The aim is to find the thickness of a film with (100) faces at which the mean nearest-neighbour distance of NbP2 (C2/m) comes to 2.405 Å, within 0.006 Å, using rev-vdW-DF2 calculations in CP2K 2026.2. Calculations can be carried out only at the following settings: 3.9, 7.7, 11.6 and 15.4 Å.

The first run, at 3.9 Å, gives 2.330 Å.

With the first run at the end of the available range and its result too low, all remaining candidates lie on one side. 7.7 Å is tried next and gives 2.406 Å.

That result lies within the tolerance, so the search stops here after two runs.